Progress on adjusting pressure to bring the lattice parameter a of VRuBi2O6 (P4/mmm) to a target value

For VRuBi2O6 (P4/mmm), the task is to tune the pressure until the lattice parameter a is 5.405 Å, within 0.004 Å. Each setting is calculated with PBEsol in the unnamed plane-wave code. Only the settings 0, 4, 8 and 12 GPa are available for runs.

The search begins at 0 GPa, with a result of 5.435 Å.

Our current value was too high. Physics helps here: pressure usually shortens the lattice parameters. That fixes the side of the next setting, 4 GPa, and the run there gave 5.407 Å.

This result is inside the tolerance, so the search is complete.